Which of 13 crystals of space group I-4 has an elastic constant C11 of 77.22 GPa, within 9.00 GPa? The elastic constant C11 is calculated for one candidate at a time, with MACE-MPA-0 in MACE.

The following table lists the candidates together with their volume per atom, taken from earlier calculations.

```
candidate,volume per atom (Å³)
BAsO4,12.334
LaScTa2O8,12.864
MgZn4S5,20.768
BeCd4Se5,26.948
Li2CdSiSe4,25.039
SiSnSe4,30.335
HfSi4C5,11.604
ZrHfSiGeO8,10.415
In5SbP4,28.165
Ga5SbP4,22.400
Be2SiSnP4,18.341
Mg4BeSe5,24.973
Ga5Sb4As,28.537
```

For crystals of space group I-4, earlier results indicate that the elastic constant C11 mostly falls as the volume per atom rises. Candidates were therefore chosen on this basis.

The first candidate is SiSnSe4, and its elastic constant C11 comes out as 27.73 GPa. With the result too low, BeCd4Se5 is taken next, as its volume per atom of 26.948 Å³ is smaller. It gives 63.31 GPa. A straight line through the last two results puts the target at a volume per atom of about 25.624 Å³. Of the remaining candidates, Li2CdSiSe4 comes closest with 25.039 Å³, and it gives 47.25 GPa. With Li2CdSiSe4, the search moves away from the target, contrary to the rule of thumb. The volume per atom is therefore not decisive on its own. The search is continued. A crystal with a smaller volume per atom is required, as the last value is too low. Ga5SbP4, whose volume per atom is 22.400 Å³, yields 122.47 GPa. The straight line through the two latest results indicates a volume per atom of about 23.988 Å³. Among those left, Mg4BeSe5, at 24.973 Å³, is nearest. It yields 78.29 GPa. The target 77.22 GPa is thereby met, so this crystal was taken as the one looked for.